### Searching crystals that contain silicon for a given refractive index

Which of 12 crystals that contain silicon has a refractive index of 2.786, within 0.040? I calculate the refractive index with PBEsol in VASP 6.6.1, one candidate at a time.

Here is the band gap of each candidate, as known from previous calculations.

```
candidate,structure,band gap (eV)
Si3SnO8,Cmmm,3.3
ZrSiO4,Pmmm,1.4
ScTaSiGeO8,I-4m2,3.8
SnSiO4,I4_1/a,2.1
Si4SnC5,I-4,1.5
YScSi2O7,C2,4.7
HfSi2SnO8,Cmmm,2.8
SiS2,I-42d,2.9
SiSn5C6,P31m,1.5
HfSi2O6,C2,5.1
SiSe2,P3_221,1.4
Si5GeN8,I-4,3.6
```

Earlier results for crystals that contain silicon show that those with a larger band gap mostly have a lower refractive index. I use this to choose the next candidate. The first candidate is SiSe2, and its refractive index comes out as 2.891. The result is above the target. I therefore choose Si4SnC5, with a larger band gap of 1.5 eV, and get 2.791. This is the crystal I was looking for, so the search ends after two runs.